### Finding a target band gap among crystals of two elements

Which of 11 crystals of two elements has a band gap of 2.4 eV, within 0.1 eV? The band gap is calculated with PBE in PySCF, one candidate at a time. The crystal structures were relaxed beforehand with LDA, a different method from the one used for these values. Each candidate's mean atomic mass is known beforehand:

| candidate | structure | mean atomic mass (u) |
|---|---|---|
| K2Se | antifluorite | 52.39 |
| Y2O3 | P-3m1 | 45.16 |
| GdAg | CsCl type | 132.56 |
| MoSn2 | P6_222 | 111.12 |
| HfN | rock salt | 96.25 |
| K2S | antifluorite | 36.75 |
| ErAs | rock salt | 121.09 |
| TbAs | rock salt | 116.93 |
| K2O | antifluorite | 31.40 |
| EuGe2 | P6/mmm | 99.07 |
| SnO2 | rutile | 50.24 |

In previous results for crystals of two elements, the band gap is mostly smaller when the mean atomic mass is higher. That trend guides which candidate to try.

1. We start with MoSn2. Its band gap comes out as 0.2 eV.
2. Too low, so a lower mean atomic mass is wanted next. K2Se, with 52.39 u, gives 2.4 eV.

This crystal is the one that was looked for, so the search stops here.